## Mean nearest-neighbour distance of ZnO (rock salt) as a function of share of O replaced by S

The aim here is to find the share of O replaced by S at which ZnO (rock salt) has a mean nearest-neighbour distance of 2.2383 Å, within 0.0200 Å. The mean nearest-neighbour distance was calculated with PET-OMAD-S in UPET. The setting can take only the values 0, 25, 50, 75 and 100 %, and no other values were available for the calculations.

Starting at 75 %, we obtain 2.4329 Å. This lies above the target. To learn in which direction the value changes, a second run was made at 50 %, giving 2.2903 Å. This moved toward the target but fell short of it. Going further, to 25 %, gives 2.2460 Å. That result lies within the tolerance, so the search stops after three runs.